# A search over fluorine-doped crystals for a given change in volume per atom

We want to find, among 10 fluorine-doped crystals, one with a change in volume per atom of 0.61 %, give or take 0.08 %. I calculate the change in volume per atom with PBE+D3(BJ) in VASP for one candidate after the other.

The table below lists the distance to the site's neighbours for each candidate, taken from earlier calculations.

\begin{tabular}{lrrr}
\hline
candidate & crystal structure & defect & mean distance to neighbours (Å) \\
\hline
W2SeS3 & R3m & F-doped, cell of 24 atoms & 2.32 \\
AlPS4 & P222 & F-doped, cell of 24 atoms & 2.37 \\
NbWSe2S2 & P-6m2 & F-doped, cell of 24 atoms & 2.29 \\
SnO & P4/nmm & F-doped, cell of 32 atoms & 2.40 \\
Sn2SeS3 & P3m1 & F-doped, cell of 36 atoms & 2.42 \\
HfO2 & CdI2 type & F-doped, cell of 27 atoms & 2.27 \\
VWO4 & P-6m2 & F-doped, cell of 24 atoms & 2.12 \\
Mo2SeS3 & P3m1 & F-doped, cell of 24 atoms & 2.29 \\
CdH2O2 & P-3m1 & F-doped, −1.6\% biaxial strain in the (0001) plane, cell of 30 atoms & 1.59 \\
PtRhO4 & P3m1 & F-doped, cell of 24 atoms & 2.22 \\
\hline
\end{tabular}

The choice was guided by earlier results for fluorine-doped crystals, where those with a larger distance to the site's neighbours mostly had a smaller change in volume per atom.

Starting with F-doped Mo2SeS3, the result was -0.92 %.

The result lies below the target. The next candidate was F-doped VWO4, with a smaller distance to the site's neighbours of 2.12 Å, and it gave 0.56 %.

Since that is close enough to 0.61 %, this crystal is the one the search was meant to find, and the search ends after two runs.